This section asks one question. What biaxial strain in the (0001) plane gives Zn5CdO6 (P3m1) a strain normal to the plane of -0.89 %, within 0.09 %? Runs with MACE-MPA-0 in MACE settle it. The available settings are -1, -0.5, +0.5 and +1 %. No others can be used.

The first run, at -0.5 %, gives 0.44 %.

A value that is too high calls for a change of setting. Since a crystal that is stretched in a plane usually gets thinner across it, the change went toward +1 %. This gave -0.90 %.

This meets the target of -0.89 % within the tolerance. The search ends after two runs.

The runs suggest, by interpolation, that -0.89 % is reached exactly at about +0.989 %.